Finding the strain along [001] under uniaxial stress that gives TiVSi4 (Amm2) a target mean nearest-neighbour distance

The aim is to find the strain along [001] under uniaxial stress at which TiVSi4 (Amm2) has a mean nearest-neighbour distance of 2.4841 Å (tolerance 0.0004 Å). Calculations were run with PET-OMat-S in UPET. The available settings are limited to -3, -1.5, 0, +1.5 and +3 %.

At 0 %, the starting point, the result is 2.4789 Å.

Being too low, the first result leaves the direction open. A second run at +1.5 % returns 2.4770 Å.

On a straight-line estimate the target falls at about -4.1 %, so the next run is at the nearest setting, -3 %. It gives 2.4842 Å.

That lies close enough to 2.4841 Å, and the search stops after three runs.